# Matching a required band gap within a set of crystals of space group Cc

Aim: among 10 crystals of space group Cc, find one with a band gap of 4.852 eV (tolerance 0.100 eV). Each candidate is calculated in turn with LDA, using SIESTA.

The mean atomic mass of each candidate is already known:

```
candidate,mean atomic mass (u)
AlGa2N3,34.74
AlIn2N3,49.77
AlB2N3,15.10
TiSiN2O,23.99
Zn3SeS2,56.54
PNO,20.33
InAgSeS,83.43
Si3Ge,39.22
VMnPN,37.72
AlAgSeS,61.47
```

Guide for the search: among crystals of space group Cc, the mean atomic mass and the band gap have mostly moved in opposite directions in earlier results, a higher mean atomic mass going with a smaller band gap. The first crystal calculated is Si3Ge, giving 0.000 eV. Going to a lower mean atomic mass because the value is too low: PNO, mean atomic mass 20.33 u, result 4.789 eV. This is the crystal sought (target 4.852 eV). Search stopped after two runs.